Selecting a crystal from the crystals that contain indium by its Fermi velocity

The aim was to identify, among 12 crystals that contain indium, a crystal whose Fermi velocity is 6.62 ×10⁵ m/s to within 0.30 ×10⁵ m/s, with each candidate calculated in turn by PBEsol+D3(BJ) in GPAW. Structural relaxation preceded these calculations and was done with PBEsol. For every candidate, the mean atomic mass was available beforehand and is given below.

| candidate | mean atomic mass (u) |
|---|---|
| InBi (P4/mmm) | 162 |
| InCuSe2 (R-3m) | 84 |
| InSb (I-4m2) | 118 |
| InAgSe2 (R-3m) | 95 |
| InSb (C2/m) | 118 |
| InSbAsP (Pmm2) | 86 |
| InAuO2 (R-3m) | 86 |
| InBi (P4/nmm) | 162 |
| GaInSbP (P3m1) | 84 |
| InAs (C2/m) | 95 |
| InAuSe2 (R-3m) | 117 |
| In2CuSn (C2/m) | 103 |

The choice among the candidates is guided by earlier results for crystals that contain indium, in which a higher mean atomic mass mostly came with a higher Fermi velocity.

We began with InAgSe2, whose Fermi velocity comes out as 4.73 ×10⁵ m/s. Since the result falls short of the target, we moved to a higher mean atomic mass and calculated InAuSe2 (117 u), obtaining 6.43 ×10⁵ m/s. Since this lies within the tolerance, this crystal is the one that was looked for, and two runs were needed in all.